## Reaching a chosen lattice parameter a in Ni2BrN (P3m1) by adjusting the pressure

Using UPET 0.3.1 at the PET-MAD-S 1.6 level, we search for the pressure that brings the lattice parameter a of Ni2BrN (P3m1) to 3.25 Å within 0.01 Å. The accessible settings are limited to 0, 5, 10, 15 and 20 GPa.

Starting from 20 GPa, the result is 3.13 Å. At this stage the result is too low. It is known that pressure usually shortens the lattice parameters. The search therefore moves to 15 GPa, which yields 3.16 Å. A straight line through the last two runs reaches the target near 0.0 GPa. The nearest available setting, 0 GPa, gives 3.25 Å. This value is within the tolerance, and the search stops here after three runs.